Question: at which biaxial strain in the (0001) plane does the volume per atom of Zr3Hf2TaN6 (P3m1) reach 11.307 Å³, within 0.050 Å³? Calculations with AM05 in SIESTA 5.4.2 answer it. The only available settings are -4.5, -3, -1.5 and 0 %.

Starting at -3 % gives 10.931 Å³. The value so far is too low. Since stretching a crystal usually gives it more volume, the next run uses -1.5 %, which gives 11.180 Å³. Moving further in the same direction, to 0 %, gives 11.426 Å³. The search ends without a match. Of -1.5 % and 0 %, whose results enclose the target 11.307 Å³, 0 % is closer with 11.426 Å³, but still outside tolerance. A linear estimate places the target at about -0.7 %.